Target: a linear thermal expansion coefficient at 300 K of 11.7 ×10⁻⁶/K, within 0.3 ×10⁻⁶/K, among 10 crystals with the rock-salt structure. Candidates are computed in turn with LDA in Quantum ESPRESSO.

Earlier calculations already provide the shear moduli of the candidates, shown here:

| candidate | shear modulus (GPa) |
|---|---|
| BaO | 41 |
| SrSe | 32 |
| LiBr | 22 |
| MgO | 137 |
| SrS | 37 |
| ZnO | 76 |
| SnSe | 34 |
| CdO | 51 |
| PbTe | 30 |
| BaS | 28 |

The choice is guided by earlier results for crystals with the rock-salt structure: a higher shear modulus has mostly come with a smaller linear thermal expansion coefficient at 300 K. First up is SrSe, at 13.3 ×10⁻⁶/K. To come down, the next choice is SrS, whose shear modulus of 37 GPa is higher. It gives 12.2 ×10⁻⁶/K. This is too high. The next candidate should have a higher shear modulus. BaO, at 41 GPa, gives 12.6 ×10⁻⁶/K. Moving away from the target, BaO shows that shear modulus is not the only factor. The search goes on. To come down, the next choice is CdO, whose shear modulus of 51 GPa is higher. It gives 11.7 ×10⁻⁶/K. The result meets the target of 11.7 ×10⁻⁶/K, which ends the search with this crystal.